Our task is to find, among 10 crystals that contain aluminium, a crystal whose Young's modulus equals 81.8 GPa within 1.0 GPa. Calculations with PBE in GPAW 26.7.0 are carried out for one candidate at a time.

Earlier calculations provide the formation energy for every candidate. These values are collected below.

| candidate | structure | formation energy (eV/atom) |
|---|---|---|
| TiAl2 | I4/mmm | -0.2514 |
| Al4As3P | Pmm2 | -0.5175 |
| ScAlN2 | P4/mmm | -1.3709 |
| AlIn2As2P | Cm | -0.3375 |
| Al6Sb2AsP3 | C2 | -0.4025 |
| Al2SbAs | P3m1 | -0.2873 |
| LaAl2 | cubic Laves | -0.5011 |
| MgAl | R-3m | 0.0247 |
| Al2SbAs | R3m | -0.2937 |
| Al4Sb2AsP | Cm | -0.3302 |

Among crystals that contain aluminium, a higher formation energy has mostly gone together with a lower Young's modulus in earlier results. We use this tendency to choose among the candidates.

The first candidate is Al6Sb2AsP3. Its Young's modulus comes out as 96.5 GPa. Since the value is too high, the next candidate should have a higher formation energy. We choose AlIn2As2P (-0.3375 eV/atom), which gives 81.0 GPa. This meets the requirement, and the search is complete after two runs.